Finding a crystal with the wanted ionisation energy among films that contain gallium

Goal: find which of 13 films that contain gallium comes to an ionisation energy of 4.825 eV, within 0.040 eV. I ran r2SCAN in VASP 6.6.1, one candidate after another. The mean nearest-neighbour distance of each candidate is already known from earlier calculations, and I list it in the table below.

```
candidate           crystal structure    film  mean nearest-neighbour distance (Å)
GaHgSbTe(11-20)                   R3m   6.6 Å                               2.6612
GaInP2(11-20)                     R3m   8.0 Å                               2.3855
GaTlSe2(100)                   I4/mcm  15.9 Å                               2.6334
Ga4CdAs4S(11-20)                  R3m   6.0 Å                               2.4120
GaAs(11-20)                  wurtzite   6.1 Å                               2.4324
AlGa2In2P5(11-20)                 R3m   4.0 Å                               2.3449
Al2GaInSb2P2(010)                  Cm  10.4 Å                               2.4593
Al2GaAs3(11-20)                  P3m1   6.0 Å                               2.4367
Al2GaInSb4(010)                    Cm   8.8 Å                               2.6774
MgScGa(110)              half-Heusler   9.0 Å                               2.7467
Al3GaIn2As3P3(010)                 Cm  18.2 Å                               2.4058
AlGa2InP4(010)                     Cm   5.9 Å                               2.3515
GaInSb2(11-20)                    R3m   8.9 Å                               2.6973
```

The choice follows a trend seen earlier among films that contain gallium, where a larger mean nearest-neighbour distance mostly goes with a lower ionisation energy. For GaHgSbTe(11-20), the first one I calculated, the ionisation energy is 5.078 eV. Since the result is above the target, I picked MgScGa(110), with a larger mean nearest-neighbour distance of 2.7467 Å. Its result is 3.996 eV. Drawing a straight line through the last two results points to a mean nearest-neighbour distance near 2.6812 Å. I ran Al2GaInSb4(010), with 2.6774 Å, and got 4.951 eV. The linear estimate from the last two points gives a mean nearest-neighbour distance of about 2.6865 Å. Of the remaining crystals, GaInSb2(11-20) comes closest at 2.6973 Å, with 4.790 eV. That matches the target of 4.825 eV within the tolerance, so this crystal is the one, found after four runs.